Screening crystals of space group R3 by formation energy

This search runs through 12 crystals of space group R3 one by one. It stops at a formation energy of -0.72 eV/atom, within 0.08 eV/atom. All calculations use PBE in VASP 6.6.1. The table lists the mean nearest-neighbour distance for each candidate. The values come from earlier calculations.

| candidate | mean nearest-neighbour distance (Å) |
|---|---|
| Pd4Se7S | 2.46 |
| NbMn2AlS6 | 2.41 |
| VCuGe2O6 | 1.92 |
| Co3Ni3RuGe | 2.40 |
| TiFe2RuO6 | 1.94 |
| LuIn3O6 | 2.16 |
| LaTiBi2O6 | 2.13 |
| Ti2Ni2As3F3 | 2.13 |
| Ti2AlRuO6 | 1.94 |
| Na3Ta2AgSb2O12 | 2.08 |
| Mg2TiGeSe6 | 2.57 |
| Mg2GeSnO6 | 1.98 |

Among crystals of space group R3, a larger mean nearest-neighbour distance mostly goes with a higher formation energy. Earlier results show this. The choice of candidate follows it.

1. The first candidate is TiFe2RuO6. Its formation energy comes out at -1.63 eV/atom.
2. Too low. LuIn3O6, with a larger mean nearest-neighbour distance of 2.16 Å, comes next. It yields -2.08 eV/atom.
3. LuIn3O6 breaks the rule of thumb. Its result lies further from the target. So the mean nearest-neighbour distance is not all that counts. Since the result is too low, we go to a larger mean nearest-neighbour distance: Mg2TiGeSe6, at 2.57 Å, gives -0.78 eV/atom.

This is the crystal sought. The search ends after three runs.